A survey of crystals that contain aluminium for a chosen estimated Vickers hardness

The task is to find, among 13 crystals that contain aluminium, a crystal with an estimated Vickers hardness of 4.4 GPa, give or take 0.3 GPa. Calculations with PET-MAD-S 1.6, carried out in UPET 0.3.1, are made for one candidate after another.

The bulk modulus of every candidate is already known from earlier calculations, as the following table shows.

| candidate | structure | bulk modulus (GPa) |
|---|---|---|
| Al5GaAs6 | P31m | 68 |
| AlGa3SbP3 | Amm2 | 69 |
| AlGa3InSb5 | R3m | 47 |
| AlGa3In4N8 | P-4 | 164 |
| Al5Sb2As3 | Cm | 60 |
| AlGa3Sb2As2 | Pmm2 | 57 |
| Al2GaAsN2 | Cm | 142 |
| Al3Ga4InSb8 | R3m | 48 |
| Al4Ga2In2As5N3 | Pm | 90 |
| AlGa2As2N | P3m1 | 90 |
| AlGa2In3Sb6 | Cm | 45 |
| AlGa3Sb4 | P-4m2 | 49 |
| Al5As2P3 | C2 | 74 |

Since earlier results for crystals that contain aluminium show that a higher bulk modulus mostly goes with a higher estimated Vickers hardness, the bulk modulus of each candidate serves as a guide in choosing which one to try.

For the first candidate, Al4Ga2In2As5N3, the estimated Vickers hardness is found to be 7.1 GPa. Being above the target, the result points toward a lower bulk modulus, so we calculate AlGa3Sb4 (49 GPa) and find 4.2 GPa. With that, the search is over, since this crystal matches the target within the tolerance after two runs.